Which biaxial strain in the (001) plane gives Ta5Nb (P2/m) the wanted volume per atom

To find the biaxial strain in the (001) plane at which the volume per atom of Ta5Nb (P2/m) is 17.895 Å³, within 0.010 Å³, I ran a series of calculations with PBEsol in VASP. The settings open to us are 0, +0.5, +1 and +1.5 %, and no other values can be run.

My starting point was 0 %, and the result there was 17.660 Å³.
The value so far was too low, and since stretching a crystal usually gives it more volume, the next setting had to lie on the side that corrects this. I chose +1 %, which gave 17.818 Å³.
A linear estimate from the last two runs gives roughly +1.49 %, and since +1.5 % is the nearest available setting, I ran that and obtained 17.888 Å³.
Since this lies within the tolerance, the search was complete after three runs.